Aim: the biaxial strain in the (111) plane that brings the strain normal to the plane of Mg4TeSe3 (Pm-3m) to 1.148 %, within 0.100 %. Method: r2SCAN in the unnamed code. The set of settings I can compute is fixed to -2, -1, +1 and +2 %, and no other setting can be checked.

I begin with a run at +2 % and obtain -1.077 %. The result so far is too low. Since a crystal that is stretched in a plane usually gets thinner across it, I move to -1 %, which gives 0.545 %. A straight line through the last two runs reaches the target at about -2.1 %. The nearest available setting is -2 %, which gives 1.098 %. This is close enough to 1.148 %, so no further run is needed.

Below, the runs described in this protocol are given in the order in which I made them.

```
strain (%)  normal strain (%)
2                      -1.077
-1                      0.545
-2                      1.098
```